# CrAl3O6 (R3): the pressure needed for a wanted volume per atom

Question: what pressure gives CrAl3O6 (R3) a volume per atom of 9.07 Å³, within 0.01 Å³? The runs below use PET-OMat-S as implemented in UPET. Runs are available at 0, 1.5, 3 and 6 GPa and at no other settings.

Starting at 0 GPa, I get 9.13 Å³. The value so far is too high. Since pressure lowers the volume per atom, I moved to 1.5 GPa, which gives 9.07 Å³. This meets the target within the tolerance, which ends the search after two runs.